The aim is to identify, from 12 films with (100) faces that contain oxygen, a crystal whose electron affinity equals 4.9 eV with a tolerance of 0.1 eV. Candidates are calculated one after another with PBE in GPAW 26.7.0. The candidates are listed below together with their band gap, as obtained in earlier calculations.

\begin{tabular}{lrrr}
\hline
candidate & crystal structure & film & band gap (eV) \\
\hline
TeO3(100) & Pnma & 13.2 Å & 0.4 \\
TiSnO4(100) & I-4m2 & 3.9 Å & 2.8 \\
ZrO2(100) & P4\_2/mnm & 12.3 Å & 3.7 \\
MgSiO3(100) & C2/m & 18.8 Å & 4.4 \\
SnO2(100) & rutile & 12.1 Å & 1.4 \\
Zn3SO2(100) & Imm2 & 6.9 Å & 1.8 \\
ZnSnO3(100) & C2/m & 6.3 Å & 0.6 \\
Mg2Zn3O5(100) & C2/m & 10.2 Å & 1.2 \\
SrTiO3(100) & I4/mcm & 11.1 Å & 2.5 \\
Cs3Na6B3S2O7(100) & – & 9 Å, S at the surface & 1.7 \\
GeO2(100) & rutile & 8.9 Å & 1.9 \\
GeSnO4(100) & P-42\_1m & 7.0 Å & 1.7 \\
\hline
\end{tabular}

Previous results for films with (100) faces that contain oxygen reveal an inverse correlation: those with a larger band gap mostly exhibit a smaller electron affinity. This informs the order of evaluation.

1. The first candidate, ZrO2(100), gives an electron affinity of 3.8 eV.
2. With the value too low, a smaller band gap is sought, and TiSnO4(100) (2.8 eV) is selected. It returns 4.9 eV.

The target is reproduced within the tolerance, and this crystal is accordingly selected.